### Which of the crystals that contain strontium has the wanted formation energy

The question is which of these 11 crystals that contain strontium has a formation energy of -1.2122 eV/atom, within 0.1000 eV/atom. The formation energy is calculated with PBE in CP2K, one candidate at a time. The table lists the volume per atom for each candidate, as obtained in earlier calculations.

| candidate | volume per atom (Å³) |
|---|---|
| SrZrSnPbO6 (P4/mmm) | 14.52 |
| Sr2TiMnO6 (P4/mmm) | 11.84 |
| BaSrHfSnO6 (Pmmm) | 14.47 |
| Sr2ZrHfO6 (C2/m) | 14.11 |
| SrVO3 (cubic perovskite) | 11.63 |
| KSrIn3P4 (P-43m) | 30.87 |
| Sr6SnPbO2 (Fm-3m) | 28.61 |
| Sr4Te3Se (Pm-3m) | 36.31 |
| Sr2ZrTiO6 (Amm2) | 13.78 |
| Sr2CaReS6 (I4/m) | 23.88 |
| SrGaSiH (P3m1) | 19.13 |

Earlier results for crystals that contain strontium show that those with a larger volume per atom mostly have a higher formation energy. That guides the choice of the next candidate.

The first candidate is Sr2TiMnO6, with a formation energy of -2.7351 eV/atom. To bring the value up, the next candidate has a larger volume per atom: Sr2CaReS6 (23.88 Å³). The result is -1.2216 eV/atom. That is within the tolerance, so this crystal is the one being looked for.